Determination of the strain along [11-20] under uniaxial stress required for a given band gap of GaSe (P6_3mc)

The target is a band gap of 0.71 eV for GaSe (P6_3mc), with a tolerance of 0.01 eV. The strain along [11-20] under uniaxial stress is varied between runs, each calculated with rev-vdW-DF2 in VASP 6.6.1. At settings other than -0.5, 0, +0.5 and +1 %, no runs could be done.

Starting at 0 %, one obtains 0.67 eV. This value is too low. Since a single run does not indicate in which direction to proceed, a second run is made at +0.5 %. It gives 0.63 eV. By a linear estimate based on the last two runs, the target lies at about −0.50 %. The next run is therefore at −0.5 %, with the result 0.72 eV. This lies within the tolerance, and the search ends after three runs.